To find which of 11 crystals that contain zinc reaches a band gap of 1.66 eV within 0.10 eV, the candidates are calculated one after another with GPAW 26.7.0 at the r2SCAN level.

For all candidates the mean atomic mass is available in advance, as the following table shows.

| candidate | mean atomic mass (u) |
|---|---|
| Zn3CdSi2Ge2O12 (P1) | 35.1 |
| CaZnC2O6 (R-3) | 22.5 |
| HfZn2SnO6 (R3) | 52.4 |
| Zn2SiGeAs4 (Ama2) | 66.4 |
| K6ZnTe4 (P6_3mc) | 73.7 |
| Mg3Zn5Te8 (Pm) | 88.8 |
| Y4MgZnS8 (F-43m) | 50.1 |
| ZnGa2Te4 (I-4) | 102.2 |
| ZnPb3Te4 (Cmmm) | 149.7 |
| Mg3Zn3Se4S2 (P-4m2) | 54.1 |
| Zn3SiSe (P3m1) | 60.6 |

Since earlier results for crystals that contain zinc show that those with a higher mean atomic mass mostly have a smaller band gap, the mean atomic mass of each candidate offered a guide to where its band gap would lie.

The search starts with Zn2SiGeAs4, for which the calculation gives 0.00 eV. Since the target is undershot, the next candidate is CaZnC2O6, whose mean atomic mass is lower at 22.5 u, and it returns 4.77 eV. The linear estimate points to a mean atomic mass of about 51.1 u, and among the crystals still available Y4MgZnS8, at 50.1 u, lies closest. It gives 1.61 eV. This value matches the target of 1.66 eV within the tolerance, so this crystal is the one sought.